Here I determine the biaxial strain in the (100) plane at which W2MoSi6 (C222) reaches a band gap of 0.325 eV, within 0.004 eV, by calculation with HSE06 in the unnamed code. All structures were first relaxed with PBEsol, and I used them as they were. Only the following settings can be computed: -2.4, -1.2, 0, +1.2 and +2.4 %.

My first calculation is at 0 %, and the result is 0.305 eV. Since the result is too low and a single run shows no direction, I add a run at -1.2 %. It yields 0.285 eV. From the last two points, a straight line gives roughly +1.2 %. The closest setting I can use is +1.2 %, and it gives 0.327 eV. I am now within the tolerance of the target and stop after three runs.

I collect all of these runs in the following table, in the order in which I made them.

```
strain (%)  band gap (eV)
0                   0.305
-1.2                0.285
1.2                 0.327
```